**Search for the biaxial strain in the (010) plane that gives WMo3S8 (Pmm2) a target band gap**

The search concerns WMo3S8 (Pmm2): which biaxial strain in the (010) plane gives a band gap of 0.820 eV, within 0.005 eV? It is carried out with PBE+D3(BJ) in VASP. Runs can be performed at the following settings only: -1.6, -0.8, 0, +0.8 and +1.6 %.

First, 0 % is tried, giving 0.777 eV.

This lies below the target. For a second point, the run at +0.8 % gives 0.759 eV.

A straight line through the last two runs reaches the target at about -1.91 %. The nearest available setting, -1.6 %, gives 0.819 eV.

The target of 0.820 eV is met within the tolerance. The search is complete after three runs.